Among 13 crystals that contain selenium, which one has a volume per atom close to 28.36 Å³? We accept anything within 0.40 Å³. Each run is a Stillinger-Weber calculation in LAMMPS.

Before any run, we have the mean atomic mass of each candidate. It is listed below.

```
candidate     structure  mean atomic mass (u)
Zn5CdTe3Se3        P3m1                  88.3
Cd4Hg4Te6SeS       Pmm2                 133.0
Zn4TeSeS2           R3m                  66.5
ZnHg4Te4Se          I-4                 145.7
Hg4TeSe2S            Cm                 140.0
Zn2HgTe2Se        I-4m2                 110.9
Zn8Te3Se3S2          Pm                  75.4
Cd6TeSe2S3           Cm                  88.0
Zn2Cd2HgSeS4         Cm                  76.3
Cd4Hg2Se5S           Cm                 106.5
Cd4HgTe4Se         Imm2                 124.0
Zn6Te4SeS          C222                  84.5
Zn2HgSeS2          Imm2                  79.1
```

Earlier results for crystals that contain selenium show a trend. Those with a higher mean atomic mass mostly have a larger volume per atom. We use this to guide the choice.

1. Take Zn2Cd2HgSeS4 first. It gives 23.46 Å³.
2. The result is too low, so the next mean atomic mass should be higher. Zn2HgTe2Se has 110.9 u. It gives 27.99 Å³.

This is close enough to 28.36 Å³. So this crystal is the one we wanted.